### Searching crystals that contain cadmium for a target band gap

Among 10 crystals that contain cadmium, the search looks for a band gap of 0.7 eV, within 0.1 eV. Each candidate receives its own calculation with LAK in VASP 6.6.1. The geometries rest on a prior relaxation with r2SCAN, a different method from the one used for the values.

For every candidate, the mean atomic mass is already known and appears in the table.

```
candidate    structure  mean atomic mass (u)
Nb2Cd3P4         P-43m                  71.9
TiCd2SnO6           R3                  48.7
Nb2Cd3SbP3         R3m                  82.0
CdSn2PbS4       P4/mmm                  85.7
CdS               P3m1                  72.2
Mg2Cd2Te3Se         Cm                  91.9
CdGe2SnO7           C2                  44.4
MgAl3InCdS8        R3m                  42.1
Cd3SeS2           C2/m                  80.1
Mg2ZnCdSe4      P4/mmm                  67.8
```

The search relies on a trend from earlier results for crystals that contain cadmium: where the mean atomic mass is higher, the band gap is mostly smaller.

The first result, for CdGe2SnO7, is 2.8 eV. The value is too high, so CdS, with a higher mean atomic mass of 72.2 u, comes next and gives 1.9 eV. The result exceeds the target. The search moves to a higher mean atomic mass and takes CdSn2PbS4 (85.7 u), which gives 0.0 eV. By a linear estimate, the target corresponds to a mean atomic mass of about 80.7 u. Of the candidates left, Cd3SeS2 with 80.1 u comes closest and returns 0.7 eV. The crystal therefore fits the target, which ends the search.